Search of crystals of space group P6/mmm for a wanted elastic constant C44

It was to be found which of 12 crystals of space group P6/mmm reaches an elastic constant C44 of 119.8 GPa, within 3.0 GPa. For this, the candidates were calculated one at a time with PET-OMat-S, using UPET.

Listed below is the mean nearest-neighbour distance of each candidate, taken from earlier calculations.

| candidate | mean nearest-neighbour distance (Å) |
|---|---|
| ZrB2 | 2.071 |
| LaTiGa4 | 2.723 |
| CaMnCo10 | 2.465 |
| LaNi2Si3 | 2.540 |
| LaNi3Pb2 | 2.763 |
| TiCo6Si6 | 2.357 |
| LaNi3Sn2 | 2.705 |
| YRu3Sn2 | 2.776 |
| Hf4Sn3 | 2.887 |
| NaLaCu10 | 2.564 |
| HfFe6Si6 | 2.408 |
| Li2Ag | 2.661 |

For crystals of space group P6/mmm, a larger mean nearest-neighbour distance has been found in earlier results to go mostly with a lower elastic constant C44. The choice was guided by this. The first calculation was done for HfFe6Si6 and gave an elastic constant C44 of 104.3 GPa. Too low a result was obtained, and the next candidate, TiCo6Si6, was picked for its smaller mean nearest-neighbour distance of 2.357 Å. Its result is 119.6 GPa. This crystal is therefore the one that was looked for, and the search was ended there.